The question addressed here is which of 14 crystals of two elements reaches a band gap of 1.50 eV, allowing a deviation of 0.20 eV. Candidates were calculated singly with HSE06 in the unnamed code. For every candidate, the mean atomic mass is known beforehand and given below.

| candidate | structure | mean atomic mass (u) |
|---|---|---|
| SrTe | rock salt | 107.61 |
| AgI | rock salt | 117.39 |
| KF | rock salt | 29.05 |
| AgBr | CsCl type | 93.89 |
| AlN | wurtzite | 20.49 |
| InAs | wurtzite | 94.87 |
| WTe2 | P-6m2 | 146.35 |
| Si3Sn | P-4m2 | 50.74 |
| KI | zinc blende | 83.00 |
| ZnCu | CsCl type | 64.46 |
| ZnS | zinc blende | 48.72 |
| PbTe | rock salt | 167.40 |
| MgBr2 | CdI2 type | 61.37 |
| HgF2 | fluorite | 79.53 |

Within crystals of two elements, the mean atomic mass and the band gap have mostly moved in opposite directions in earlier results, those with a higher mean atomic mass having a smaller band gap. The next candidate is chosen accordingly.

For ZnS, the first candidate, the calculated band gap is 3.28 eV. The next candidate is KI, selected for its higher mean atomic mass of 83.00 u, since the previous value was too high. Its result is 4.88 eV. Against the rule of thumb, KI takes the result further from the target. This indicates that the mean atomic mass does not account for everything, and the search is continued. As the result exceeds the target, the search moves to a higher mean atomic mass. The next candidate, WTe2 (146.35 u), yields 1.53 eV. The result falls within the tolerance, so this crystal is the one that was looked for, and the search ends after three runs.